The volume per atom of crystals of space group Pnma and the choice of a candidate

Among 12 crystals of space group Pnma, a crystal is sought whose volume per atom is 10.551 Å³, within 0.500 Å³. Each candidate is calculated in turn with PBEsol, using VASP.

The mean atomic mass is already known for each candidate and is listed below.

| candidate | mean atomic mass (u) |
|---|---|
| HF | 10 |
| YAlRh | 73 |
| GeS | 52 |
| Co2Si | 49 |
| Sn2S3 | 67 |
| PbF2 | 82 |
| MgSi | 26 |
| BaH2 | 46 |
| GeSe | 76 |
| AlO2 | 20 |
| Bi | 209 |
| PtGe | 134 |

Among crystals of space group Pnma, a higher mean atomic mass has in earlier results mostly gone with a larger volume per atom. The search makes use of this.

The search begins with Bi. Its volume per atom is calculated as 32.817 Å³. This is too high, so a crystal with a lower mean atomic mass is taken next: AlO2, whose mean atomic mass is 20 u. It gives 10.619 Å³. This crystal fulfils the requirement. No further candidates are examined.